Using VASP 6.6.1 with PBEsol, runs at several values of the biaxial strain in the (001) plane are made until the mean nearest-neighbour distance of W2MoN3 (Amm2) is within 0.0010 Å of 2.1850 Å. Runs are available only at the following settings: -1, 0, +1 and +2 %.

At 0 %, the starting point, the result is 2.1684 Å.

So far the result is too low. It is known that stretching a crystal usually moves its atoms apart, which points the search toward +2 %. That run gives 2.1849 Å.

That is within the tolerance, so the search ends here.